The estimated Vickers hardness across crystals that contain aluminium and the search for a target value

Which of 9 crystals that contain aluminium has an estimated Vickers hardness of 10.8 GPa, within 0.3 GPa? The estimated Vickers hardness is calculated for one candidate at a time with PET-OMAD-S in UPET 0.3.1.

The formation energy of each candidate is known from earlier calculations and is listed in the following table.

| candidate | structure | formation energy (eV/atom) |
|---|---|---|
| AlIn4Sb2As3 | R3m | -0.15 |
| AlIn2Sb2N | I-4m2 | 0.14 |
| AlB2SbP2 | I-4m2 | -0.04 |
| Al3Sb2As | P3m1 | -0.19 |
| Al2Ga2InAs5 | Imm2 | -0.33 |
| InAlN2 | R3m | -0.64 |
| AlGa2InSb3As | Cm | -0.12 |
| AlIn4Sb5 | Imm2 | -0.08 |
| AlIn2Sb3 | I-4m2 | -0.08 |

Earlier results for crystals that contain aluminium show a tendency for the estimated Vickers hardness to be lower when the formation energy is higher. This is used to guide the selection.

We start with AlIn4Sb5, which gives 3.2 GPa. Because this is too low, the search moves to Al2Ga2InAs5, a crystal with a lower formation energy of -0.33 eV/atom. Its result is 4.9 GPa. The value falls short of the target, so we turn to a lower formation energy and calculate InAlN2 (-0.64 eV/atom), which yields 10.9 GPa. This crystal matches the target of 10.8 GPa within the tolerance and is the one that was looked for.